Using SevenNet-l3i5 in SevenNet, we search for the biaxial strain in the (001) plane at which the mean nearest-neighbour distance of SrZnPt (Ima2) comes to 2.7747 Å, allowing a deviation of 0.0010 Å. Our calculations admit no settings other than -1.6, -0.8, 0, +0.8 and +1.6 %.

The search opens with a run at 0 %. It yields 2.7674 Å. So far the value is too low. Given that stretching a crystal usually moves its atoms apart, the search turns to +0.8 %, where the calculation yields 2.7751 Å. The value falls within the tolerance, which concludes the search.